The target was a density of states near the Fermi level of 0.29 states/eV per atom, with a tolerance of 0.01 states/eV per atom, and the candidates were 9 crystals of space group R-3m that contain nitrogen. Each run used LDA in SIESTA and covered a single candidate. We took the crystal structures as previously relaxed with PBE.

The mean atomic mass of each candidate was already known and was listed in the table below.

| candidate | mean atomic mass (u) |
|---|---|
| Zr4HfN5 | 61 |
| Hf5C2N3 | 96 |
| Ti4CrN5 | 31 |
| TaNb3C2N2 | 64 |
| ZrTi3N4 | 36 |
| ZrTiN2 | 42 |
| ZrHf3N4 | 85 |
| ZrMoN2 | 54 |
| TiNb3N4 | 48 |

For crystals of space group R-3m that contain nitrogen, earlier results indicated that a higher mean atomic mass mostly went with a lower density of states near the Fermi level. We used this to choose among the candidates.

The first candidate was TiNb3N4, whose density of states near the Fermi level came out as 0.49 states/eV per atom. Being too high, the result led to the choice of Hf5C2N3, a crystal with a higher mean atomic mass of 96 u, which yielded 0.22 states/eV per atom. From the last two results, a linear estimate gave a mean atomic mass of about 84 u. Of those not yet calculated, ZrHf3N4 was nearest at 85 u. It gave 0.29 states/eV per atom. The value was close enough to 0.29 states/eV per atom, and the search stopped with this crystal.